Looking among crystals that contain indium for one with the wanted linear thermal expansion coefficient at 300 K

The task is to pick out, from 10 crystals that contain indium, a crystal whose linear thermal expansion coefficient at 300 K is 20.14 ×10⁻⁶/K within 0.70 ×10⁻⁶/K. Each candidate is calculated in turn with PBEsol, using Quantum ESPRESSO.

For reference, these are the shear moduli of the candidates, known from earlier calculations:

```
candidate,structure,shear modulus (GPa)
NaInO2,R-3m,58.74
InAlN2,P3m1,75.62
Li2InAg,F-43m,22.04
ZrInN2,P4/mmm,81.61
Sc3InN4,I4/mmm,139.34
InAs,rock salt,28.95
Al3InAs4,P-43m,35.55
InHO2,Pmn2_1,66.80
ScInN2,P3m1,47.61
Li2InAu,F-43m,22.66
```

Earlier results for crystals that contain indium show that those with a higher shear modulus mostly have a smaller linear thermal expansion coefficient at 300 K, so I used that to guide the choice.

I started with Al3InAs4, which gave 4.25 ×10⁻⁶/K. The value is too low, so the next choice was Li2InAg, whose shear modulus is lower at 22.04 GPa. It came out at 21.61 ×10⁻⁶/K. From the two latest results, a straight line suggests a shear modulus of roughly 23.18 GPa. Among the remaining candidates, Li2InAu is closest with 22.66 GPa. Its result was 20.38 ×10⁻⁶/K. Since that is close enough to 20.14 ×10⁻⁶/K, this crystal is the one the search was meant to find, and the search ends after three runs.